Selecting among crystals that contain gallium by volume per atom

Goal: a volume per atom of 28.97 Å³, within 0.80 Å³, among 12 crystals that contain gallium. Candidates are calculated singly with PBE+D3(BJ) in GPAW. The table below lists the mean atomic mass of every candidate, known beforehand.

<table>
<tr><th>candidate</th><th>structure</th><th>mean atomic mass (u)</th></tr>
<tr><td>AlGaInP3</td><td>P3m1</td><td>50.7</td></tr>
<tr><td>GaIn3Se3S</td><td>Cm</td><td>85.4</td></tr>
<tr><td>Li3Al2GaO6</td><td>C2/m</td><td>20.0</td></tr>
<tr><td>GaIn3S4</td><td>P3m1</td><td>67.8</td></tr>
<tr><td>Ga3InSeS3</td><td>P3m1</td><td>62.4</td></tr>
<tr><td>GaSe</td><td>rock salt</td><td>74.3</td></tr>
<tr><td>GaSb3Te5Se</td><td>Pm</td><td>115.2</td></tr>
<tr><td>Ga4Te2SeS</td><td>Pm</td><td>80.6</td></tr>
<tr><td>GaAlN2</td><td>P-4m2</td><td>31.2</td></tr>
<tr><td>GaN</td><td>NiAs type</td><td>41.9</td></tr>
<tr><td>GaSb</td><td>wurtzite</td><td>95.7</td></tr>
<tr><td>NbGaS4</td><td>P-6m2</td><td>48.5</td></tr>
</table>

Earlier results hold a useful trend for crystals that contain gallium. Their volumes per atom mostly rise with their mean atomic masses, so a higher mean atomic mass points to a larger volume per atom, and this guides the choice.

The calculation for GaIn3Se3S, the first candidate, gives 27.14 Å³. The value falls short of the target. A crystal with a higher mean atomic mass is next, GaSb with 95.7 u, and it gives 28.72 Å³. This is the crystal sought. It was found after two runs.